## A target shear modulus among crystals that contain zinc

Which of 15 crystals that contain zinc reaches a shear modulus of 13.99 GPa, within 1.00 GPa? To answer this, the shear modulus is computed with SevenNet-l3i5+D3(BJ) in SevenNet for one candidate at a time.

As a starting point, the workflow draws on earlier calculations of the mean nearest-neighbour distance, listed here for every candidate.

```
candidate       structure  mean nearest-neighbour distance (Å)
ZnHgS2               P3m1                               2.3947
MgZnH4O4             C2/m                               1.1993
ZnInTlO4              R3m                               2.0989
Mg6Zn4CdHgO12          P1                               1.9969
Zn2GePbP4             I-4                               2.3781
MgZnSe2               R3m                               2.4787
Mg3ZnSi2Sn2O12         P1                               1.8411
Zn2PCl               P3m1                               2.3451
MgZnSe2              P3m1                               2.4843
ZnCu2SnSeS3            C2                               2.3184
MgZn3HgS5             R3m                               2.3636
ZnHgSe2            P6_3mc                               2.5193
MgZnF4             I4_1md                               2.0095
ZrTiZn2O6              R3                               1.9685
ZnO              wurtzite                               1.9893
```

For crystals that contain zinc, a larger mean nearest-neighbour distance has mostly been found together with a lower shear modulus in earlier results. The search uses this to decide which candidate to calculate next.

1. For Mg3ZnSi2Sn2O12, the first crystal calculated, the shear modulus is 46.13 GPa.
2. With the last result too high, ZnHgSe2 is chosen next for its larger mean nearest-neighbour distance of 2.5193 Å. Its calculation gives 14.50 GPa.

This crystal satisfies the target within the tolerance, which ends the search after two runs.